The task is to identify which of 12 crystals that contain barium has a band gap within 0.100 eV of 4.638 eV, calculating the band gap with r2SCAN in the unnamed code for one candidate at a time. For each candidate, the formation energy is known from earlier calculations:

```
candidate     structure  formation energy (eV/atom)
BaSe3           P-42_1m                       -1.24
Ba2CuTe3            P-6                       -0.99
BaMgIn3           I-4m2                       -0.50
BaNbSbO6           P312                       -2.55
Ba3Zr2S7         I4/mmm                       -2.21
BaNi2As2         I4/mmm                       -0.75
Ba3Zr2TiO9        P-3m1                       -3.53
Ba3ZrSn2O9        P-3m1                       -2.86
BaSr3Sb2O          I4mm                       -1.85
BaS         zinc blende                       -2.15
BaRh2As2         I4/mmm                       -0.94
BaCaHf2O6         I-42m                       -3.60
```

The search draws on a trend seen earlier for crystals that contain barium: a higher formation energy mostly comes with a smaller band gap. We start with Ba3Zr2S7: 0.816 eV. Below target, so the search moves to Ba3Zr2TiO9, with a lower formation energy (-3.53 eV/atom), and obtains 3.000 eV. Since the value is below the target, the next candidate has a lower formation energy: BaCaHf2O6 at -3.60 eV/atom, giving 4.699 eV. This crystal meets the target of 4.638 eV, and the search stops here.